### Selecting one of the crystals that contain oxygen by its band gap

Out of 14 crystals that contain oxygen we seek one whose band gap is 4.3 eV to within 0.2 eV, computing the band gap for one candidate at a time with PBE+D3(BJ) in the unnamed code.

Before the search starts, the volume per atom of the candidates is already available from earlier calculations. The values are collected here.

```
candidate     structure  volume per atom (Å³)
Al2O3          P6_3/mmc                 10.35
Cs2O              P-3m1                 34.23
Sn3O4              Pmmm                 17.95
HfO2             Pca2_1                 11.22
Tl2Te2O           P-3m1                 24.75
SrO           NiAs type                 16.81
HCO2               Pbca                  9.81
Li2O       antifluorite                  7.72
InMoSbO6       P2_12_12                 13.99
HfO2          CdI2 type                 14.15
PbO2          CdI2 type                 15.02
SiO2               C2/m                  9.56
SiO2             P3_221                 12.61
SrO            P6_3/mmc                 20.18
```

A guide for the search comes from earlier results for crystals that contain oxygen. Within this group, a larger volume per atom mostly goes with a smaller band gap.

1. Candidate 1 is Sn3O4, giving 0.0 eV.
2. The result lies below the target, which points to a smaller volume per atom. The next candidate is Li2O, with 7.72 Å³, and it gives 5.1 eV.
3. From the last two points, a straight line suggests a volume per atom of about 9.32 Å³. Among those left, SiO2 (C2/m) is closest at 9.56 Å³. Its result is 6.2 eV.
4. The rule of thumb fails for SiO2 (C2/m), whose result moved away from the target. The volume per atom is not all that counts, and further candidates are tried. Because the last result exceeds the target, PbO2 is taken next for its larger volume per atom of 15.02 Å³. Its result is 0.3 eV.
5. Joining the last two results by a straight line gives a volume per atom of roughly 11.32 Å³ for the target. The nearest candidate left is HfO2 (Pca2_1) (11.22 Å³), and it gives 4.4 eV.

This value satisfies the tolerance, and the search among the crystals stops with this one.